Goal of this search: a band gap of 0.786 eV for GaInN2 (P-4m2), with a tolerance of 0.010 eV. The setting varied is strain along [001] under uniaxial stress. Calculations use G0W0@PBE in VASP. Structure relaxation was done separately, with PBEsol. We may pick from 0, +1.5, +3 and +4.5 %. No other setting can be run.

The search begins at 0 %, with a result of 0.896 eV.

Because the first run sat at the end of the range and came out too high, only one side can be searched. +1.5 % is tried next. It yields 0.841 eV.

A straight line through the last two runs reaches the target near +3.0 %. The closest available setting is +3 %. It gives 0.782 eV.

Close enough. The target of 0.786 eV is reached, and the search ends after three runs.